An elastic constant C12 of 43 GPa, within 4 GPa, is the target of this search among 11 crystals of two elements. For each candidate, the elastic constant C12 is obtained from a separate AM05 calculation in VASP 6.6.1.

The volume per atom of each candidate, known from earlier calculations, is listed below.

```
candidate    structure  volume per atom (Å³)
ZnS        zinc blende                 19.40
AlN           wurtzite                 10.45
GeSn       zinc blende                 28.94
AlSb          wurtzite                 29.48
ScIn3       Cu3Au type                 22.14
ZnSe       zinc blende                 22.58
ZnO        zinc blende                 11.91
TaC          rock salt                 10.91
ScGa3       Cu3Au type                 16.58
CdSe       zinc blende                 28.55
CoPt3       Cu3Au type                 13.92
```

Among crystals of two elements, earlier results show that the elastic constant C12 is mostly lower where the volume per atom is larger. The candidates are chosen with this in mind.

As the first candidate, CoPt3 is calculated, and its elastic constant C12 comes out as 216 GPa.

A larger volume per atom is sought in the next candidate because the last result lies above the target. This leads to AlSb, with 29.48 Å³, which gives 35 GPa.

Drawing a straight line through the last two points, the target should sit near a volume per atom of 28.79 Å³. GeSn is nearest among those left, with 28.94 Å³, and comes out at 36 GPa.

This result is below the target, so a crystal with a smaller volume per atom is taken next: CdSe, whose volume per atom is 28.55 Å³. It gives 43 GPa.

The target is thereby met within the tolerance, and this crystal is taken as the one looked for.